Search over strain along [0001] under uniaxial stress for a given transverse strain of Ag3AsS3 (R3c)

This part of the data set records a search for the strain along [0001] under uniaxial stress that brings the transverse strain of Ag3AsS3 (R3c) to -0.80 %, to within 0.10 %, using calculations with PBEsol in VASP. Because runs are possible only at -3, -1.5, +1.5 and +3 %, any setting outside this list lies beyond what the data set can address.

The initial run is made at -1.5 % and gives 0.51 %.

The value so far was too high, and since a crystal that is stretched in one direction usually shrinks across it, the search moved to +1.5 %, which gave -0.55 %.

That step moved toward the target without reaching it. Going further in the same direction, the run at +3 % gives -1.11 %.

Although the target of -0.80 % lies between the results of +1.5 % and +3 %, which are neighbours among the available settings, neither result is within the tolerance, so no setting was found. Of the two, +1.5 % is closer, at -0.55 %, and a straight line through both results reaches the target near +2.2 %.